Among 15 crystals of space group Cmme, we look for one whose volume per atom is 29.91 Å³, allowing 0.80 Å³. Each candidate's volume per atom is calculated in turn using PBE in VASP 6.6.1. The mean atomic mass is already known for every candidate and is listed below:

| candidate | mean atomic mass (u) |
|---|---|
| Al2CuIr | 77 |
| MgH2 | 9 |
| Se | 79 |
| Cu3Mo2 | 77 |
| MgBe2F4 | 17 |
| BeH2 | 4 |
| BF | 15 |
| AlC2 | 17 |
| TiTa | 114 |
| B | 11 |
| RbHg | 143 |
| TiW | 116 |
| Sb | 122 |
| Sn | 119 |
| BeS | 21 |

Since earlier results for crystals of space group Cmme show that a higher mean atomic mass mostly comes with a larger volume per atom, we choose the next candidate with this in mind. For the first candidate, Al2CuIr, the calculation gives 13.66 Å³. That is too low, so the next candidate should have a higher mean atomic mass: RbHg, with 143 u, which gives 57.04 Å³. A linear estimate based on the last two results gives a mean atomic mass of about 102 u, and TiTa, with 114 u, is closest among the remaining candidates. Its result is 17.81 Å³. Taking the last two results as points on a straight line places the target at a mean atomic mass near 123 u. With 122 u, Sb is the nearest remaining candidate. It gives 29.74 Å³. This crystal satisfies the target of 29.91 Å³, which ends the search.